**Among crystals of space group P4/mmm that contain chlorine, a crystal with the wanted band gap**

Which of 9 crystals of space group P4/mmm that contain chlorine has a band gap of 5.7 eV, within 0.2 eV? The band gap is calculated with PBE in FLEUR, one candidate at a time. The crystal structures had been relaxed with r2SCAN before these calculations.

The candidates are listed below together with their known mean atomic masses.

| candidate | mean atomic mass (u) |
|---|---|
| Li2BrCl | 32.31 |
| KNaCl2 | 33.25 |
| CsSnI2Cl | 108.17 |
| NaAgCl2 | 50.44 |
| CsPbI2Cl | 125.87 |
| NaLiCl2 | 25.21 |
| SrCaPCl | 48.53 |
| CsSnIBrCl | 98.77 |
| CsPbICl2 | 107.58 |

Since earlier results for crystals of space group P4/mmm that contain chlorine show that those with a higher mean atomic mass mostly have a smaller band gap, the mean atomic mass of each candidate offered a guide to where its band gap would lie. The first candidate is KNaCl2, and its band gap comes out as 4.8 eV. With the value too low, a candidate with a lower mean atomic mass follows. NaLiCl2, whose mean atomic mass is 25.21 u, gives 5.6 eV. The search ends here, as this crystal is the one that was looked for.